Among 11 crystals of space group P3m1 that contain carbon, we look for a Debye temperature of 394.7 K, within 10.0 K. Calculations with PET-OMat-S in UPET 0.3.1 test the candidates one after another. The volume per atom of every candidate is known from earlier calculations. Here they are.

```
candidate    volume per atom (Å³)
NbWMo2Si2C2                  12.9
HfSi5SnC5                    13.2
TaCr3CN3                      9.1
Nb4V2C3N3                    10.5
Hf3Nb3CN5                    11.5
Ti2TaSiC4                    12.9
Ta3NbC2                      14.0
Si4GeC5                      10.8
Si4PbC5                      11.9
MoSi3C4                      11.1
Ta2W3CN4                     10.7
```

For crystals of space group P3m1 that contain carbon, earlier results help. When the volume per atom is larger, the Debye temperature is mostly lower. The choice follows this trend. The search begins with MoSi3C4. It gives 764.5 K. Above target, so the search turns to a larger volume per atom. Ta3NbC2 has 14.0 Å³ and gives 395.5 K. That is close enough to 394.7 K. The search ends after two runs.